Screening crystals of three elements by shear modulus

We search 13 crystals of three elements for a shear modulus of 16.1 GPa, within 4.0 GPa, using SevenNet-0 calculations in SevenNet 0.13.0, one candidate after another.

The table below lists the mean nearest-neighbour distance of every candidate, taken from earlier calculations.

| candidate | mean nearest-neighbour distance (Å) |
|---|---|
| Ga6AsP5 (R3) | 2.39 |
| ScAl3N4 (Pm-3m) | 2.10 |
| ZrSi2C3 (P3m1) | 1.95 |
| Zr2SeC (P6_3/mmc) | 2.47 |
| TiGa3N4 (Pm-3m) | 2.14 |
| Zn6As3P (R-3m) | 2.51 |
| Tl2PBr (P4/mmm) | 3.21 |
| HfMo3N4 (P-3m1) | 2.20 |
| BaHfO2 (R3m) | 2.18 |
| CuAg2Sn (P3m1) | 2.78 |
| Hf2Nb2C3 (I4/mmm) | 2.24 |
| In8Ag3Au (Pm-3m) | 2.91 |
| ThCo2H2 (P6/mmm) | 2.03 |

Earlier results for crystals of three elements show that those with a larger mean nearest-neighbour distance mostly have a lower shear modulus, and this guides the choice.

1. The first candidate is ZrSi2C3, with a shear modulus of 56.4 GPa.
2. With the value above the target, Hf2Nb2C3 is chosen for its larger mean nearest-neighbour distance of 2.24 Å. It yields 96.7 GPa.
3. For Hf2Nb2C3, the value moved the wrong way. The mean nearest-neighbour distance alone does not decide the outcome, so we keep going. With the value above the target, CuAg2Sn is chosen for its larger mean nearest-neighbour distance of 2.78 Å. It yields 12.6 GPa.

Here the search ends, since this is the crystal we wanted.